**Which pressure gives AlB3N4 (P-6m2) the change in volume per atom we want?**

The task is to find the pressure at which AlB3N4 (P-6m2) has a change in volume per atom of -12.35 %, within 0.40 %. I use PBE+D3(BJ) in the unnamed plane-wave code for the calculations. For this exercise, runs are possible at 2, 4, 6 and 8 GPa only.

The first calculation is at 8 GPa. It gives -14.49 %.

Too low on the first run, at a setting that cannot be pushed further: so the remaining candidates all lie on one side. The next run uses 6 GPa and gives -12.25 %.

That meets the target: at 6 GPa, the result is -12.25 %, after two runs in total.

An interpolation between the runs gives about 6.09 GPa for exactly -12.35 %.